CsBr (CsCl type): finding the biaxial strain in the (110) plane that gives the wanted electronic permittivity

We want the electronic permittivity of CsBr (CsCl type) to be 3.114, give or take 0.007. The setting we change is the biaxial strain in the (110) plane. Each run is a PBEsol calculation in Quantum ESPRESSO. The calculations can be done at -2.4, -1.2, 0, +1.2 and +2.4 %. No other settings are available.

First run: at 0 %, we get 3.180. This is above the target. One point alone shows no direction, so we add a run at −1.2 %. It gives 3.215.

A straight line through the last two runs reaches the target at about +2.3 %. The nearest available setting is +2.4 %. It gives 3.114. The search ends here, after three runs, since this result meets the target within the tolerance.